Screening crystals that contain titanium by density of states near the Fermi level

Which of 10 crystals that contain titanium has a density of states near the Fermi level of 0.95 states/eV per atom, within 0.02 states/eV per atom? We calculate the density of states near the Fermi level for one candidate at a time, with WC in GPAW 26.7.0.

Earlier calculations give the volume per atom of each candidate. The table lists them.

\begin{tabular}{lrr}
\hline
candidate & structure & volume per atom (Å³) \\
\hline
TiMoSi & half-Heusler & 17.270 \\
TiAlAg2 & P4mm & 16.218 \\
TiIr3 & Cu3Au type & 14.168 \\
TiTaWMo & Cmm2 & 16.082 \\
TiAlCu2 & P4mm & 13.518 \\
TiCu & CsCl type & 14.130 \\
TiC & P6\_3/mmc & 11.844 \\
MgZr2Ti & P4/mmm & 20.870 \\
Ti2CuW & P4/mmm & 14.904 \\
Zr2TiTaN2 & Amm2 & 14.166 \\
\hline
\end{tabular}

We draw on earlier results for crystals that contain titanium. In these, a larger volume per atom mostly means a higher density of states near the Fermi level. That steers the choice.

First we calculate TiAlAg2. We get 0.62 states/eV per atom. Below the target. Next comes MgZr2Ti, with a larger volume per atom of 20.870 Å³. It gives 0.95 states/eV per atom. That matches the target of 0.95 states/eV per atom, and we stop here after two runs.